Search for the biaxial strain in the (0001) plane that brings the maximum zone-centre phonon frequency without LO shift of Si (P6_3/mmc) to 496 cm⁻¹, within 2 cm⁻¹, using LDA calculations in SIESTA. Possible settings for the runs: 0, +1.5, +3 and +4.5 % only.

First run at +4.5 %: 493 cm⁻¹.
A value below the target at the end of the range leaves only one direction open. The run with +1.5 % comes next and gives 508 cm⁻¹.
With the target between the values at +1.5 % and +4.5 %, the next run is at +3 %. That gives 501 cm⁻¹.
Search ended without a match. The target (496 cm⁻¹) falls between the results for +3 % and +4.5 %, which are adjacent settings, yet both are outside tolerance. +4.5 % comes nearest with 493 cm⁻¹. Linear interpolation puts the target at roughly +3.9 %.

All runs described above are listed below in the order in which they were made.

```
strain (%)  max. phonon at Γ, no LO shift (cm⁻¹)
4.5                                          493
1.5                                          508
3                                            501
```